## The maximum zone-centre phonon frequency without LO shift of crystals of space group P4/nmm: a search for a target value

There are 12 crystals of space group P4/nmm to choose from. The aim is a maximum zone-centre phonon frequency without LO shift of 264.0 cm⁻¹, within 20.0 cm⁻¹. Candidates are calculated one after the other with PBEsol in the unnamed code. For each candidate, the volume per atom has already been calculated. We collect these values here.

| candidate | volume per atom (Å³) |
|---|---|
| MgMnGe | 15.741 |
| PdSiGe | 16.027 |
| YTiGa | 20.947 |
| ZrVN | 12.488 |
| TaNbC2 | 10.977 |
| BaAl2 | 28.234 |
| ThCu2Pb2 | 21.639 |
| NiPd2IrGe2 | 14.392 |
| BaGa2 | 26.946 |
| BaIn2 | 33.182 |
| LaNiBP | 15.998 |
| HfTiSi | 16.732 |

Among crystals of space group P4/nmm, a larger volume per atom mostly goes with a lower maximum zone-centre phonon frequency without LO shift. We use this to guide the search.

We begin with PdSiGe. The result is 408.7 cm⁻¹.

This is too high. The next candidate should have a larger volume per atom. We take ThCu2Pb2, with a volume per atom of 21.639 Å³. It gives 219.3 cm⁻¹.

Drawing a straight line through the last two points, we expect the target at a volume per atom of roughly 20.315 Å³. We take YTiGa (20.947 Å³), the nearest remaining. The result is 251.7 cm⁻¹.

This is the crystal we were looking for.